Adjusting the biaxial strain in the (10-10) plane to obtain a target density for RbGeI3 (R3m)

The aim was to find the biaxial strain in the (10-10) plane at which the density of RbGeI3 (R3m) reached 4.174 g/cm³ within 0.010 g/cm³. This was determined from vdW-DF-cx calculations in SIESTA. The grid of settings comprised -3, -1.5, 0, +1.5 and +3 % only.

Starting at +1.5 %, we obtained 4.266 g/cm³. The run so far had given a value that was too high. The next setting, +3 %, was taken on the side indicated because stretching a crystal usually lowers its density. It yielded 4.181 g/cm³. With 4.181 g/cm³ at +3 %, the target was reached after two runs.